Goal: find, among 10 crystals that contain arsenic, a crystal whose band gap is 3.76 eV give or take 0.20 eV. Method: PBE, code: Quantum ESPRESSO 7.5, one crystal per run. Keep in mind that the geometries were taken from an r2SCAN relaxation done beforehand. We have the mean atomic mass for all candidates in hand. Here it is.

| candidate | structure | mean atomic mass (u) |
|---|---|---|
| TlAsF6 | R-3 | 49.16 |
| In3SbAsP | Cm | 95.35 |
| CsAsF6 | R-3 | 40.23 |
| Ta2AsPO10 | C2 | 44.84 |
| NaAsIN | R3m | 59.70 |
| SiGeAs2O | P2_1 | 53.31 |
| Al2InBSb2As2 | Amm2 | 71.62 |
| InAs | zinc blende | 94.87 |
| TaAs | wurtzite | 127.94 |
| Mg4PbAs2P2 | P4/mmm | 57.36 |

A useful guide for crystals that contain arsenic: in earlier results, a higher mean atomic mass mostly came with a smaller band gap. We choose candidates with this in mind.

1. For SiGeAs2O, the first candidate, the band gap is 0.93 eV.
2. Too low. The next candidate is CsAsF6, with a lower mean atomic mass of 40.23 u, and it gives 5.74 eV.
3. A linear estimate from the last two results points to a mean atomic mass of about 45.61 u. The closest remaining candidate is Ta2AsPO10, at 44.84 u. It gives 3.75 eV.

Ta2AsPO10 gives 3.75 eV, within tolerance. We needed three runs to find it.